Locating a crystal of required refractive index among crystals of three elements

A crystal is sought among 11 crystals of three elements whose refractive index lies within 0.050 of 3.124. The candidates are calculated in turn with PBE, run in VASP 6.6.1. The table below gives the minimum direct gap of every candidate, taken from earlier calculations.

```
candidate,minimum direct gap (eV)
SrCaF4 (P4/mmm),6.80
HfTiO4 (I-4m2),2.47
YGaN2 (P-4m2),1.66
Na3ICl2 (P-3m1),2.96
KNbO3 (P4mm),2.46
Mg2GeO4 (P-3m1),3.33
NbAg3S4 (P-43m),1.97
NaInF4 (R-3m),4.16
Al2Ga3P5 (I-4m2),1.57
Mg2TiO4 (spinel),4.36
Ca3PbF8 (Pm-3m),5.67
```

For crystals of three elements, earlier results suggest that a larger minimum direct gap usually comes with a lower refractive index, so the choice follows that trend.

1. The calculation for NbAg3S4, the first candidate, gives a refractive index of 2.209.
2. This is too low, so a crystal with a smaller minimum direct gap is taken next: Al2Ga3P5, with 1.57 eV. It gives 3.095.

The search ends here after two runs: this crystal meets the target.